**Finding the biaxial strain in its plane that gives Sb2Se3 (single layer) a chosen ionisation energy**

For Sb2Se3 (single layer), the ionisation energy is to reach 5.48 eV, within 0.01 eV. The biaxial strain in its plane needed for this is found with HSE06 calculations in VASP 6.6.1. Before these calculations, the structures were relaxed with PBE. Values can be obtained at -2, -1, 0, +1 and +2 %, but not in between.

The search starts at 0 %. This gives 5.58 eV. This lies above the target. To find the direction, a second run is made at -2 %. The result is 5.48 eV. This is within the tolerance. The search ends here.